# Matching a target minimum optical phonon frequency among crystals of space group P3m1

Using PET-OMat-S in UPET, we calculate the minimum optical phonon frequency of 12 crystals of space group P3m1 one after another until one reaches 51 cm⁻¹ within 4 cm⁻¹. The table below lists the bulk modulus of each candidate from earlier calculations.

```
candidate	bulk modulus (GPa)
Si3Ge5Sn3C	61.0
Si7Ge5	71.8
CoNiRu2	229.5
ScAgS2	68.3
MgCuTe2	39.9
Zn2Cd4Se3S3	51.0
Co2BrN	50.3
NbVN2	216.2
AlB2PN2	194.8
InAlN2	147.7
In6SbP5	52.1
MgCd2CuS4	56.1
```

The choice follows a trend from earlier results for crystals of space group P3m1: those with a higher bulk modulus mostly show a higher minimum optical phonon frequency.

Starting with ScAgS2, we find a minimum optical phonon frequency of 46 cm⁻¹. This is too low, so we turn to a crystal with a higher bulk modulus: Si7Ge5, with 71.8 GPa, gives 49 cm⁻¹. With this result, the search finds the crystal that matches the target of 51 cm⁻¹.